Among 10 crystals of three elements, we seek a transverse speed of sound of 1.977 km/s, allowing a deviation of 0.080 km/s. Calculations with PBEsol in the unnamed code proceed one candidate at a time.

Previous calculations provide the mean nearest-neighbour distance of all candidates, and the following table summarizes them.

| candidate | structure | mean nearest-neighbour distance (Å) |
|---|---|---|
| Ta8BC3 | P422 | 2.395 |
| La3Sb2S | P-3m1 | 3.091 |
| Mg2SeS | R-3m | 2.641 |
| ScAl3N4 | P-43m | 1.933 |
| Hf3C2N | P-3m1 | 2.270 |
| RbZnF3 | cubic perovskite | 2.223 |
| Cu2RhIr | P3m1 | 2.568 |
| LiGaSe2 | I-42d | 2.440 |
| HgCdTe2 | Cm | 2.812 |
| TaMoN2 | P-6 | 2.052 |

The choice of the next candidate follows a trend seen in earlier results for crystals of three elements: a larger mean nearest-neighbour distance mostly comes with a lower transverse speed of sound. We take TaMoN2 first and obtain a transverse speed of sound of 3.303 km/s. The value lies above the target. We therefore choose LiGaSe2, with a larger mean nearest-neighbour distance of 2.440 Å, and obtain 2.008 km/s. Here the result agrees with the target of 1.977 km/s, which identifies this crystal as the one sought.